Which of these 11 crystals of space group Cmcm has a density of 2.813 g/cm³, within 0.300 g/cm³? We find out by calculating density for one candidate after another with GFN1-xTB in tblite. For guidance, this is the known mean atomic mass of each candidate:

| candidate | mean atomic mass (u) |
|---|---|
| Ge3Sn | 84 |
| C | 12 |
| B3PN2 | 15 |
| Sn | 119 |
| Pd | 106 |
| Si3Ge | 39 |
| B3P2N | 18 |
| MoSe3 | 83 |
| Ti3CN2 | 31 |
| Si3Sn | 51 |
| Ag | 108 |

So to pick the next candidate, we lean on what earlier results show for crystals of space group Cmcm: those with a higher mean atomic mass mostly have a higher density.

Our first calculation is for Ge3Sn, and it gives 5.340 g/cm³.

The value being too high, the search turns to Si3Sn, which has a lower mean atomic mass (51 u). Its calculated value is 3.477 g/cm³.

A linear estimate from the last two runs points to a mean atomic mass of around 39 u. So next is Si3Ge, at 39 u, and the result is 2.896 g/cm³.

So this is the crystal we were looking for.